## Screening crystals that contain selenium for a target formation energy

Among 15 crystals that contain selenium, the search looks for one with a formation energy of -1.511 eV/atom, within 0.060 eV/atom. Each candidate is calculated separately with r2SCAN in VASP. Already known for every candidate is the mean atomic mass, listed here:

```
candidate     structure  mean atomic mass (u)
Hg4TeSe3           P3m1                 145.9
La2MnAlSe6        Fm-3m                  83.4
Li2ZnGeSe2S2       Fmm2                  46.7
ScSbTe2Se          Imm2                 100.2
Mg3SeS2            Imm2                  36.0
ZnCuAgSnSe4         I-4                  83.9
ZrHfGe2Se8         C222                  87.2
ZnPb2TeSe2       I4/mmm                 127.6
Ge6Te5Se             Cm                  96.1
Hg6Te5Se           Cmmm                 160.0
LaLuSe3            Pnma                 110.2
Co4Se7S              R3                  68.4
Mg2SeS           P4/mmm                  39.9
Cd2SnTe2Se        P-3m1                 113.0
Mg3HgSe2S2           Cm                  61.9
```

Among crystals that contain selenium, a higher mean atomic mass mostly goes with a higher formation energy, according to earlier results. This guides the choice of candidates. For Hg4TeSe3, the first candidate, the result is -0.212 eV/atom. To lower the result, the search moves to a lower mean atomic mass, choosing Co4Se7S (68.4 u). Its result is -0.270 eV/atom. Since the value is above the target, a crystal with a lower mean atomic mass is chosen next. This is Mg2SeS, at 39.9 u, and it gives -1.550 eV/atom. That is within the tolerance, which ends the search with this crystal.